At which pressure does the lattice parameter c of CdSe (wurtzite) reach 6.888 Å, within 0.010 Å? Calculations with r2SCAN in VASP 6.6.1 are used to find out. The accessible settings are limited to 0, 2, 4, 6 and 8 GPa.

The first run, at 4 GPa, gives 6.939 Å.
It is established that pressure usually shortens the lattice parameters. With the value so far too high, the search continues at 8 GPa. The result is 6.835 Å.
By a linear estimate from the two most recent runs, the target lies at about 6.0 GPa. At 6 GPa, the nearest available setting, the result is 6.883 Å.
This meets the tolerance. The search is complete.